The aim was to find the strain along [010] under uniaxial stress at which WSnO5 (Cc) has a volume per atom of 11.86 Å³, to within 0.01 Å³, using PBEsol calculations in GPAW. Calculations are available only at -3, -2, -1 and 0 %, so the answer is limited to these settings.

Starting at -3 %, we obtain 11.80 Å³. It is known that stretching a crystal usually gives it more volume. As the value so far is too low, the search turned to -2 %, where the result was 11.85 Å³. The result falls within the tolerance, so no further runs are needed. In total the search took two runs.